**Which of the crystals that contain oxygen reaches a given bulk modulus**

Using MACE-MPA-0 in MACE, we work through 11 crystals that contain oxygen, one at a time, in search of a bulk modulus of 169 GPa within 3 GPa.

Earlier calculations give the volume per atom of each candidate, as the following table lists.

\begin{tabular}{lrr}
\hline
candidate & structure & volume per atom (Å³) \\
\hline
LaScO3 & P2\_1/m & 16.273 \\
Ba2CrReO6 & Fm-3m & 13.470 \\
GdLuO3 & P3m1 & 13.546 \\
MgMn2CdO4 & Pm & 14.320 \\
Ti4TeO7 & Pmm2 & 14.104 \\
LaLuSc2Al4O12 & C2/m & 11.445 \\
Mg2Al3InO8 & Cm & 10.747 \\
NbPbAsO6 & P312 & 14.340 \\
CdCu7O8 & P3m1 & 12.144 \\
ReWO6 & P4/mmm & 14.005 \\
KYSn2O6 & P4/mmm & 13.464 \\
\hline
\end{tabular}

Earlier results for crystals that contain oxygen show that those with a larger volume per atom mostly have a lower bulk modulus. This guides the choice of candidates.

1. The first candidate is KYSn2O6, and its bulk modulus comes out as 153 GPa.
2. The result is too low. A smaller volume per atom points to CdCu7O8, with 12.144 Å³, and the calculation gives 120 GPa.
3. The result for CdCu7O8 goes against the rule of thumb and away from the target, showing that the volume per atom does not settle the question alone. Since the result is too low, the next candidate has a smaller volume per atom. We choose Mg2Al3InO8 (10.747 Å³) and obtain 168 GPa.

The result matches the target within the tolerance, which identifies this crystal as the one sought.